### Selecting among crystals that contain gold by mean nearest-neighbour distance

This section looks for one among 12 crystals that contain gold with a mean nearest-neighbour distance of 2.7437 Å, within 0.0100 Å. Candidates are calculated one at a time with LDA in the unnamed plane-wave code.

The table below lists the mean atomic mass of each candidate. These values are already known.

| candidate | mean atomic mass (u) |
|---|---|
| CuAuSb (P4/nmm) | 127.4 |
| AuSb2 (Pa-3) | 146.8 |
| GaAuTeSe (I2_12_12_1) | 118.3 |
| Cu3Au4PdSn4 (C2/m) | 130.0 |
| In2Cu3Au3 (Amm2) | 126.4 |
| NiAu2Pt (P-6m2) | 161.9 |
| NiAu3 (C2/m) | 162.4 |
| KAu5 (P6/mmm) | 170.7 |
| La2Fe3AuSi4 (P-4m2) | 75.5 |
| Cd2AgAu (Heusler) | 132.4 |
| AuPdSn8 (C222) | 125.3 |
| Ni2Cu3Au3 (P2/m) | 112.4 |

The choice is guided by earlier results. For crystals that contain gold, those with a higher mean atomic mass mostly show a larger mean nearest-neighbour distance.

First, KAu5 is calculated. The result is 2.8279 Å.

Since this is too high, AuSb2 is chosen next. Its mean atomic mass, 146.8 u, is lower. It gives 2.7468 Å.

This is the crystal that was looked for. The search ends here.